For Cs2CdSeSO6 (R3m), we searched for the pressure at which the band gap equals 3.483 eV to within 0.020 eV, using PBEsol as implemented in GPAW 26.7.0. Runs could be performed only at 0, 1.5, 3 and 4.5 GPa.

The search begins at 0 GPa, with a result of 3.327 eV.

Because the first run was made at an extreme setting and its value came out too low, the search can move in one direction only. With 3 GPa, the result is 3.611 eV.

A straight line through the last two runs reaches the target at about 1.6 GPa. The nearest available setting is 1.5 GPa, which gives 3.485 eV.

That result lies within the tolerance, so the search stops after three runs.